**Finding the right mean nearest-neighbour distance among crystals of space group R-3m**

We search 12 crystals of space group R-3m for a mean nearest-neighbour distance of 1.865 Å, within 0.050 Å, calculating one candidate after another with LDA as implemented in VASP. The candidates and their known mean atomic mass are as follows.

```
candidate,mean atomic mass (u)
NaSbF4,36.8
AlCu6Pt,75.4
NaAsF4,29.0
ZnAu,131.2
Y2Sc5N7,35.8
TiWN2,64.9
CdCN2,38.1
Ti2Co3Ir3,106.1
Tl2ICl,142.8
Zn2SeS,60.4
CoPdO2,49.3
Ba2PCl,85.3
```

Among crystals of space group R-3m, earlier results indicate that the mean atomic mass and the mean nearest-neighbour distance tend to rise together. This is used to guide the choice.

1. Our first calculation, for CdCN2, yields 1.504 Å.
2. Since the result is below the target, the next candidate should have a higher mean atomic mass. We pick TiWN2 (64.9 u), which gives 2.099 Å.
3. From a linear estimate based on the last two results, the target lies at a mean atomic mass of about 54.4 u. Among those left, CoPdO2 is nearest (49.3 u) and gives 1.892 Å.

This crystal fits the target of 1.865 Å, which ends the search.